## Finding a target maximum zone-centre phonon frequency without LO shift among crystals of space group Fm-3m

The question was which of 14 crystals of space group Fm-3m had a maximum zone-centre phonon frequency without LO shift of 266 cm⁻¹, within 30 cm⁻¹. We calculated the maximum zone-centre phonon frequency without LO shift one candidate at a time, with PBEsol in Quantum ESPRESSO 7.5.

The mean atomic mass was already known for every candidate. It is listed below.

```
candidate   mean atomic mass (u)
Sr2TiPbO6                  52.63
Rb2PtCl6                   64.30
K2NaAlF6                   24.22
Rb2PtI6                   125.27
K2TiCl6                    37.64
Na3Sb                      47.68
Ca2ScRuO6                  32.22
Mg2FeH6                    12.28
Na2ScInF6                  31.97
Cs2NaYBr6                  85.71
Cs2NaYF6                   49.17
Cs2NaYCl6                  59.04
Cs2InAgCl6                 70.12
Cs2RbInF6                  58.01
```

Among crystals of space group Fm-3m, a higher mean atomic mass had mostly gone with a lower maximum zone-centre phonon frequency without LO shift in earlier results. We used this to choose.

The first candidate was Sr2TiPbO6. Its maximum zone-centre phonon frequency without LO shift came out as 796 cm⁻¹.

Too high. The next candidate needed a higher mean atomic mass. Cs2NaYBr6 had 85.71 u and gave 202 cm⁻¹.

A straight line through the last two results put the target at a mean atomic mass of about 82.15 u. Of the crystals left, Cs2InAgCl6 came nearest, with 70.12 u. It gave 276 cm⁻¹.

That was within the tolerance, so this crystal was the one sought. No more crystals were tried.